**Search of crystals of space group F-43m that contain selenium for a crystal of given mean nearest-neighbour distance**

This brief looks among 12 crystals of space group F-43m that contain selenium for one with a mean nearest-neighbour distance of 2.262 Å, with a tolerance of 0.040 Å. Runs use PBE in VASP, one candidate at a time.

Each candidate's mean atomic mass is known in advance. The table gives it.

```
candidate	mean atomic mass (u)
RbSe4I	88.0
Be4TeSe7	59.7
SiSnSe4	77.1
Ta4InTe4Se4	128.1
Cd8TeSe6S	95.8
SrSeO4	38.4
Al5AgSe8	62.5
YFeNi4Se8	72.2
Y4MgZnSe8	76.9
K2ZrZnSe4	68.8
CaSeO4	30.5
BaSeO4	46.7
```

Guide for the choice: in earlier results for crystals of space group F-43m that contain selenium, crystals with a higher mean atomic mass have mostly had a larger mean nearest-neighbour distance. Starting with BaSeO4, I obtain 1.926 Å. The result is below the target. Next is K2ZrZnSe4, whose mean atomic mass is higher at 68.8 u. It gives 2.976 Å. Fitting a straight line to the last two results gives a mean atomic mass of about 53.8 u. The nearest candidate left is Be4TeSe7, at 59.7 u, which gives 2.272 Å. At 2.272 Å, Be4TeSe7 meets the target of 2.262 Å, after three runs.